We are looking for an elastic constant C11 of 220.49 GPa, within 10.00 GPa, among 12 crystals that contain germanium. The elastic constant C11 is calculated for one crystal at a time, with PET-OMat-S in UPET.

Here is the volume per atom of each candidate, taken from earlier calculations.

| candidate | structure | volume per atom (Å³) |
|---|---|---|
| MnNiAgGe | F-43m | 14.5 |
| MgGeAsP | R3m | 24.5 |
| Ge6SnPb | P3m1 | 27.3 |
| GeC | R-3m | 12.6 |
| CaMgGe | half-Heusler | 26.2 |
| Hf2SiGeO8 | I-4m2 | 11.4 |
| Ge5TeSe2S2 | R-3m | 22.5 |
| Ta2Nb2WGe5 | R-3m | 18.1 |
| Mg2SiGeO6 | R3 | 9.6 |
| Si6Ge7Sn2C | P3m1 | 22.2 |
| Co2Pt2SiGe | P-6m2 | 13.5 |
| VGaGeC | P3m1 | 15.5 |

Earlier results for crystals that contain germanium show that those with a larger volume per atom mostly have a lower elastic constant C11. We use this to guide the choice.

Our first calculation is for MnNiAgGe, and it gives an elastic constant C11 of 96.67 GPa. Being below the target, the result points to a smaller volume per atom. For Mg2SiGeO6 (volume per atom 9.6 Å³), the calculation gave 371.75 GPa. A linear estimate from the last two results suggests a volume per atom of roughly 12.3 Å³. We take GeC, whose volume per atom of 12.6 Å³ is nearest, and get 347.79 GPa. That's above the target. Next is Co2Pt2SiGe, whose volume per atom is larger at 13.5 Å³, and it gives 187.20 GPa. At this point the exercise has a clear outcome. Following the rule, the wanted crystal should have a volume per atom from 12.6 Å³ to 13.5 Å³, but no untried candidate lies in that interval. Of the crystals we did compute, Co2Pt2SiGe came nearest, with 187.20 GPa. In all, the search took four runs.